**Search among crystals that contain oxygen for a target effective electron mass**

This search covers 14 crystals that contain oxygen. The target is an effective electron mass of 0.906 mₑ, within 0.040 mₑ, calculated with rSCAN in GPAW 26.7.0 for one candidate at a time. Before these calculations, the structures were relaxed with PBE, which is not the method used here. The table below lists the band gap for each candidate, taken from earlier calculations.

```
candidate       structure  band gap (eV)
Li2Al2SiGe3O12         P1          4.279
GeSnO4               Pmmm          0.960
HfGeO4               Pmmm          1.466
LaLuAl2O6              R3          5.669
KScHfSnO6              Pm          3.100
ZnSiO3                R32          3.674
ZrHf3O8              C222          4.772
HfGeO4               Cmmm          2.005
Zn2In2O5         P6_3/mmc          1.146
Cd2SeSO8             Amm2          2.682
AlGaO3                R-3          4.447
ZrHf3O8             P-43m          4.810
Mg2In2O5         P6_3/mmc          1.863
Si2GeO6                C2          5.241
```

Within crystals that contain oxygen, earlier data show that crystals with a larger band gap mostly also have a larger effective electron mass. This is used to direct the search.

The search begins with Li2Al2SiGe3O12. Its effective electron mass is calculated as 0.452 mₑ. This is too low, so a crystal with a larger band gap is taken next: ZrHf3O8 (P-43m), whose band gap is 4.810 eV. It gives 1.079 mₑ. Drawing a straight line through the two latest results gives a band gap of about 4.663 eV. ZrHf3O8 (C222), with 4.772 eV, is closest among those left and yields 0.663 mₑ. Status: no match. Wanted band gap: between 4.772 eV and 4.810 eV, as inferred from the results so far and the search rule. Untried candidates in that range: none. Closest result: ZrHf3O8 (P-43m), 1.079 mₑ.